# Searching crystals that contain nitrogen for the desired elastic constant C44

The aim here is to find which of 10 crystals that contain nitrogen has an elastic constant C44 of 199.0 GPa within 7.0 GPa, calculating the elastic constant C44 with PBEsol in Quantum ESPRESSO for one candidate at a time.

Known from earlier work, the volume per atom of each candidate appears in the table below.

\begin{tabular}{lr}
\hline
candidate & volume per atom (Å³) \\
\hline
Al2GaAs2N (I-4m2) & 17.6 \\
Hf3Si3N8 (R3) & 11.5 \\
ScAl2N3 (I-4m2) & 11.7 \\
NbN (WC type) & 10.6 \\
BeGeN2 (I-42d) & 9.2 \\
HfTi3N4 (Pm-3m) & 9.9 \\
ZnSiN2 (R-3m) & 8.5 \\
AlN (rock salt) & 8.3 \\
GaAl3N4 (P-43m) & 10.7 \\
ScAl5N6 (P-4m2) & 11.1 \\
\hline
\end{tabular}

For crystals that contain nitrogen, previous results indicate that the elastic constant C44 is mostly lower when the volume per atom is larger, and the search made use of this. For Al2GaAs2N, the first candidate, the calculated elastic constant C44 is 57.8 GPa. As the result falls short of the target, ScAl2N3, with a smaller volume per atom of 11.7 Å³, is calculated next and gives 78.8 GPa. To raise the value, the search moves to a smaller volume per atom and takes AlN (8.3 Å³), which gives 310.0 GPa. The two most recent results, joined by a straight line, point to a volume per atom near 9.9 Å³, and HfTi3N4, with 9.9 Å³ the closest of those left, gives 151.6 GPa. Drawing a straight line through the last two points gives a volume per atom of roughly 9.4 Å³ for the target, and the nearest remaining candidate, BeGeN2 (9.2 Å³), yields 196.6 GPa. The value is close enough to 199.0 GPa to identify this crystal as the one sought, after five runs.